Determination of the pressure at which GeBi2Te2S2 (Imm2) attains a given volume per atom

At what pressure does the volume per atom of GeBi2Te2S2 (Imm2) come to 28.326 Å³? A result within 0.200 Å³ is accepted, and each run is made with r2SCAN+rVV10+SOC in the unnamed code. Only a limited set of settings is available for the calculations, namely 0, 2, 4 and 6 GPa.

The first run, at 6 GPa, gives 26.466 Å³.

The next setting is fixed by the observation that pressure lowers the volume per atom. As the present value is too low, the run is made at 2 GPa. It gives 28.453 Å³.

This is within the tolerance, and the search is ended.